**Finding the biaxial strain in the (001) plane that gives IrWO5 (Amm2) a target in-plane stress**

For IrWO5 (Amm2), we seek the biaxial strain in the (001) plane at which the in-plane stress equals -4.28 GPa within 1.00 GPa, using PBEsol calculations in VASP. For reference, the available settings are -1.6, -0.8, +0.8 and +1.6 %, and no others.

We begin at +1.6 %, which gives 8.96 GPa. So far the result is too high, and more stretching needs more tensile stress. The search therefore continues with -0.8 %, and the value becomes -4.89 GPa. The result meets the target within the tolerance, which ends the search after two runs. By interpolation, the value would equal -4.28 GPa at about -0.694 %.